### Work function across films with (100) faces: finding a crystal with a set value

Using CP2K 2026.2 and rev-vdW-DF2, the work function of 10 films with (100) faces is calculated candidate by candidate until one reaches 4.30 eV within 0.03 eV. For each candidate, the mean nearest-neighbour distance from earlier calculations is listed here.

| candidate | crystal structure | film | mean nearest-neighbour distance (Å) |
|---|---|---|---|
| Hf2Ge2BiSb(100) | – | 8 Å, Bi at the surface | 2.80 |
| PtIrSi2(100) | Pmn2_1 | 3.5 Å | 2.40 |
| AlGa2As2N(100) | I-4m2 | 5.7 Å | 2.22 |
| TaPtWSi2Ge(100) | – | 8 Å, Pt at the surface | 2.64 |
| Pt2Ge3Pb(100) | – | 12 Å, Pb at the surface | 2.56 |
| Nb3Pt2W3Si6Ge4(100) | – | 12 Å, Pt at the surface | 2.65 |
| Hf2Ta3(100) | C2/m | 20.7 Å | 2.82 |
| YSc2In2N5(100) | C2/m | 9.5 Å | 2.20 |
| InAg(100) | – | 7 Å, In at the surface | 2.96 |
| PdPtSi2(100) | Pmn2_1 | 7.1 Å | 2.40 |

Earlier results for films with (100) faces show that those with a larger mean nearest-neighbour distance mostly have a smaller work function. This guides the choice of the next candidate.

To start, we take YSc2In2N5(100), which gives 5.31 eV.

To bring the result down, the search picks a crystal with a larger mean nearest-neighbour distance: Nb3Pt2W3Si6Ge4(100) (2.65 Å). It gives 5.02 eV.

Too high, then. Next is InAg(100), whose mean nearest-neighbour distance of 2.96 Å is larger, and it yields 4.29 eV.

This is the crystal we were looking for, so the search ends.